This entry determines the pressure at which the minimum direct gap of HfTiSiSnO8 (I-4m2) reaches 4.86 eV, within 0.02 eV, using HSE06 calculations in the unnamed plane-wave code. The crystal structures had been relaxed with PBEsol before these calculations. Calculations are available only at the following settings: 0, 4, 8, 12 and 16 GPa.

The first run, at 0 GPa, gives 4.45 eV. Too low a value at the very first setting, which lies at one end of the range, leaves settings on one side only. Of these, 4 GPa is tried next and gives 4.57 eV. On a straight line through the previous two results the target falls at about 13.7 GPa. Running at 12 GPa, the nearest setting, gives 4.77 eV. The last two runs, joined by a straight line, point to roughly 15.6 GPa. 16 GPa is the closest setting available and yields 4.87 eV. The search is complete after four runs, since the result lies within the tolerance.